To find which of 16 crystals of three elements has a minimum direct gap of 0.871 eV within 0.070 eV, I calculated the candidates one by one with PBEsol+SOC in VASP. The mean nearest-neighbour distance of each candidate is known from earlier calculations and is listed below.

```
candidate         structure  mean nearest-neighbour distance (Å)
RbTaO3     cubic perovskite                                2.181
MgZnTe2               P-4m2                                2.681
Mg4As2S               P-6m2                                2.500
AlAgO2             P6_3/mmc                                1.962
ScPtSb         half-Heusler                                2.732
Mg4As2Te              P-6m2                                2.585
AlGa3P4               P-43m                                2.357
Ga3AlAs4              P-43m                                2.454
ZnCdTe2               P-4m2                                2.686
SnPbSe2                R-3m                                2.989
Mg4As2Se              P-6m2                                2.540
TaAgO3     cubic perovskite                                2.142
AlAgSe2            P6_3/mmc                                2.469
ScPdSb         half-Heusler                                2.725
ScNiSb         half-Heusler                                2.614
Al2SbAs               P-4m2                                2.535
```

In earlier results for crystals of three elements, the ones whose mean nearest-neighbour distance is larger mostly have a minimum direct gap that is smaller. This trend, which I apply only within crystals of three elements, guided the choice. The first candidate is RbTaO3, whose minimum direct gap comes out as 2.243 eV. Since the result exceeds the target, the next candidate has a larger mean nearest-neighbour distance. I took ZnCdTe2 (2.686 Å) and obtained 0.549 eV. A linear estimate from the last two points gives a mean nearest-neighbour distance of about 2.590 Å, so I chose Mg4As2Te, whose mean nearest-neighbour distance of 2.585 Å is the nearest among the remaining candidates. This gives 0.785 eV. Linearly, the last two results suggest a mean nearest-neighbour distance of roughly 2.548 Å. The nearest remaining candidate, Mg4As2Se (2.540 Å), gives 0.559 eV. The result of Mg4As2Se departs from the expected trend and moves away from the target, so more than the mean nearest-neighbour distance is involved. The search went on. To raise the result, I turned to AlAgSe2, which has a smaller mean nearest-neighbour distance of 2.469 Å. Its result is 0.907 eV. This crystal is therefore the one I was looking for.